# Sheets that contain tungsten: looking for a chosen ionisation energy

We look for a crystal with an ionisation energy of 5.443 eV, give or take 0.100 eV, among 11 sheets that contain tungsten. The ionisation energy is computed for one candidate after another, with rev-vdW-DF2 in Quantum ESPRESSO. For each candidate, the mean nearest-neighbour distance from earlier calculations is as follows.

| candidate | form | mean nearest-neighbour distance (Å) |
|---|---|---|
| W2SeS3 | 2 layers | 2.44 |
| WCl2O2 | single layer | 1.99 |
| WSe2 | turned 180°, Se over Se | 2.54 |
| WS2 | 5 layers | 2.42 |
| WTeSe | 4 layers | 2.62 |
| WMoS4 | 2 layers | 2.41 |
| WMoSe4 | 2 layers | 2.54 |
| WTe2 | turned 180°, Te over Te | 2.74 |
| WS3 | 2 layers | 2.22 |
| WMoTe4 | single layer | 2.74 |
| WO2F2 | 3 layers | 1.82 |

In earlier results for sheets that contain tungsten, the ones whose mean nearest-neighbour distance is larger mostly have an ionisation energy that is lower, so the mean nearest-neighbour distance is a useful guide here.

1. We start with WCl2O2, which gives an ionisation energy of 8.145 eV.
2. The value lies above the target, and WSe2, whose mean nearest-neighbour distance of 2.54 Å is larger, is tried next. The result is 5.399 eV.

That matches the target of 5.443 eV, and the search ends after two runs.